The question is at which pressure the change in volume per atom of NaLaSn2O6 (Fm-3m) comes to −2.68 %, within 0.20 %. It was answered by calculations with r2SCAN using VASP 6.6.1. Runs are restricted to the settings 2.5, 5, 7.5 and 10 GPa.

The search was begun at 7.5 GPa, where −3.82 % was obtained. As the value was too low and the direction of change was not yet known, a second run was made at 5 GPa. It gave −2.64 %. As this falls within the tolerance, no further settings were examined. Exactly −2.68 % would be obtained at about 5.08 GPa, according to interpolation between the runs.